Which strain along [010] under uniaxial stress gives PtSi (Pnma) the wanted volume per atom

Using GPAW 26.7.0 with PBEsol, we vary the strain along [010] under uniaxial stress for PtSi (Pnma) until its volume per atom comes to 14.921 Å³, within 0.009 Å³. The setting can take the values -1, 0, +1 and +2 %, and runs at intermediate settings are not possible.

We start at 0 % and obtain 14.948 Å³. The value so far is too high. Since stretching a crystal usually gives it more volume, the next run moves to -1 %. It gives 14.904 Å³. The search ends without a match. Settings -1 % and 0 % are neighbours, and their results enclose 14.921 Å³, yet both fall outside the tolerance. Closest is -1 % at 14.904 Å³. Linear interpolation puts the target near -0.6 %.